Calculations with PBE0@PBE in GPAW 26.7.0 were used to find the pressure that brought the minimum direct gap of GaN (wurtzite) to 3.811 eV, within 0.020 eV. The calculations started from structures already relaxed with PBE. We could run the calculations at 0, 2.5, 5, 7.5 and 10 GPa, and at no other settings.

A first calculation at 0 GPa gave 3.570 eV. The first run had used a setting at one end of the range, and its result was too low. Only settings on one side were left, so 2.5 GPa came next. It gave 3.692 eV. The last two results, joined by a straight line, put the target near 4.9 GPa. The next run was at 5 GPa, the closest available, and gave 3.799 eV. The search ended here, since the result was inside the tolerance. Total: three runs.